## Selecting from crystals that contain tellurium a crystal of given longitudinal speed of sound

This section follows a search among 10 crystals that contain tellurium for a longitudinal speed of sound of 3.28 km/s, within 0.05 km/s, in which the candidates are calculated one at a time with r2SCAN in VASP 6.6.1. The candidates are listed below together with their mean atomic mass, which is known already.

| candidate | structure | mean atomic mass (u) |
|---|---|---|
| GeTe | rock salt | 100.1 |
| PdPt3Te5Se3 | R3 | 130.5 |
| Pb4Te3Se | Pmmm | 161.3 |
| SrCaTe2 | P4/mmm | 95.7 |
| AlAuTe2 | I-42d | 119.8 |
| HgTe | rock salt | 164.1 |
| Pb4TeSe3 | Pm-3m | 149.2 |
| Hg4TeSe3 | Pmm2 | 145.9 |
| Mg2TeS | Cm | 52.1 |
| Pb4Te3Se | Pm-3m | 161.3 |

Earlier results for crystals that contain tellurium show that those with a higher mean atomic mass mostly have a lower longitudinal speed of sound. This guides the choice among the candidates.

We begin with Pb4Te3Se (Pm-3m), for which the calculation gives 3.19 km/s.

The value is below the target, and the next candidate is therefore Pb4TeSe3, whose mean atomic mass of 149.2 u is lower. Its result is 3.31 km/s.

This is the crystal that was sought, and the search ends here.